## Finding the biaxial strain in its plane at which Ta2PdS6 (single layer) reaches a target film height

To find the biaxial strain in its plane that brings the film height of Ta2PdS6 (single layer) to 3.53 Å (tolerance 0.01 Å), we ran a series of LDA calculations in GPAW. Only the settings 0, +0.8, +1.6 and +3.2 % are accessible in the present set of runs.

A first calculation at 0 % results in 3.64 Å. +1.6 % was tried next, because the first run, made at the end of the range of settings, gave a value that was too high and left candidates on one side only. It gave 3.58 Å.

The linear estimate from the last two runs is about +2.93 %. Choosing the nearest setting, +3.2 %, gives 3.51 Å. Between the adjacent settings +1.6 % and +3.2 % the result passes through the target of 3.53 Å, yet neither falls within the tolerance. +3.2 % gives the nearest value, 3.51 Å. Interpolating linearly, the target would be met at about +2.74 %.